This example searches among 14 crystals of space group I-42m. The goal is an elastic constant C33 of 78.0 GPa, within 8.0 GPa. Each run calculates one candidate with PBEsol in the unnamed code.

Earlier calculations give the mean nearest-neighbour distance of each candidate. They are listed below.

```
candidate   mean nearest-neighbour distance (Å)
TaCu3S4                                    2.27
ZnAl2SiAs4                                 2.40
ZnGa2SnN4                                  1.98
KMg2InS4                                   2.53
BeAl2SiAs4                                 2.33
Mg2InAgS4                                  2.46
CdAg2SnTe4                                 2.75
Mg2AlAgS4                                  2.34
CaRu4Sn6                                   2.65
Mg2AlCuSe4                                 2.45
Mn2AlAgO4                                  1.91
HfCo4Ge6                                   2.33
TlAgHg2Te4                                 2.78
GaCu2BS4                                   2.07
```

What do earlier results tell us? For crystals of space group I-42m, the elastic constant C33 is mostly lower when the mean nearest-neighbour distance is larger. We pick candidates with this in mind.

The search begins with KMg2InS4, which gives 24.3 GPa. Too low. We move to a smaller mean nearest-neighbour distance and choose BeAl2SiAs4 (2.33 Å). This gives 125.2 GPa. Fit a straight line to the last two results. The target then lies at a mean nearest-neighbour distance of roughly 2.42 Å. So we take ZnAl2SiAs4, whose mean nearest-neighbour distance is 2.40 Å. It gives 110.8 GPa. Too high. We move to a larger mean nearest-neighbour distance and choose Mg2InAgS4 (2.46 Å). This gives 68.9 GPa. The last two results define a straight line. On it, the target falls at a mean nearest-neighbour distance of about 2.45 Å. Mg2AlCuSe4 comes closest, with 2.45 Å, and gives 78.1 GPa. This crystal is the one we were looking for.